There are 10 films that contain gallium to choose from, and the target is an electron affinity of 3.689 eV, within 0.010 eV. Each candidate gets its own RPBE calculation in VASP. The structures themselves come from an earlier relaxation with PBE. As a starting point, here is the band gap of each candidate from earlier calculations.

```
candidate         crystal structure    film  band gap (eV)
Ga2InAs2P(11-20)               P3m1  10.3 Å           1.02
AlGa2As3(100)                  Imm2  10.2 Å           0.90
AlGaInAs3(010)                 Imm2  10.4 Å           0.86
Al2Ga3As5(100)                 Imm2   8.1 Å           1.21
GaIn4As5(100)                  Imm2   8.6 Å           0.90
AlGa2N3(11-20)                 P3m1   9.5 Å           1.79
GaInSbAs(11-20)                 R3m   4.4 Å           1.34
GaAlSb2(11-20)                  R3m   4.4 Å           1.22
GaAs(11-20)                wurtzite  10.1 Å           1.18
Ga2SbAs(11-20)                  R3m   8.5 Å           0.82
```

A useful pattern holds for films that contain gallium in earlier results: a larger band gap mostly comes with a smaller electron affinity. A calculation for AlGaInAs3(010) opens the search and yields 4.028 eV. Too high, then. Next is GaInSbAs(11-20), whose band gap of 1.34 eV is larger, and it yields 3.622 eV. By a linear estimate from the last two results, the target lies near a band gap of 1.26 eV. The closest remaining candidate is GaAlSb2(11-20), at 1.22 eV, which yields 3.686 eV. This crystal fits, and the search ends here.